Calculations at the PBEsol level in SIESTA 5.4.2 were used to locate the biaxial strain in the (010) plane at which BaZrS3 (Pnma) attains a minimum direct gap of 0.604 eV, to within 0.010 eV. Runs can be carried out only at -3, -1.5, 0, +1.5 and +3 %, with no intermediate settings.

At -1.5 %, the initial run returns 0.770 eV.
This is too high, and since a single run does not show which direction to take, a second run was made at -3 %, giving 0.610 eV.
The value is within the tolerance, which ends the search.